The question here is at which pressure the lattice parameter c of TiTaSi3Ge (C2) reaches 4.946 Å, within 0.002 Å. We answer it with PET-OMat-S calculations in UPET. The available settings for this search are 0, 1.5, 3, 4.5 and 6 GPa, so the answer has to be taken from these alone.

The first run, at 0 GPa, gives 4.991 Å.

Because pressure usually shortens the lattice parameters, a result that is too high tells us which side of the range to try next. We therefore choose 1.5 GPa and obtain 4.979 Å.

From a straight line through the latest two values, the target falls at roughly 5.6 GPa. Running the nearest setting, 6 GPa, gives 4.945 Å.

The search is therefore complete after three runs.